We want to find the biaxial strain in the (001) plane at which the volume per atom of ScSi4Sn3 (Pm-3m) comes to 22.54 Å³, to within 0.05 Å³, and use PBE calculations in Quantum ESPRESSO 7.5 for this purpose. The calculations can only be run at the following settings: -1.5, -0.75, 0, +0.75 and +1.5 %.

We start at 0 % and obtain 22.31 Å³.

Our current result is too low. We know from physics that stretching a crystal usually gives it more volume. This points to +1.5 % as the next setting, and the calculation gives 22.82 Å³.

From a straight line through the two latest points, the target should lie near +0.68 %. The closest setting available, +0.75 %, yields 22.56 Å³.

This agrees with the target within the tolerance, which concludes the search.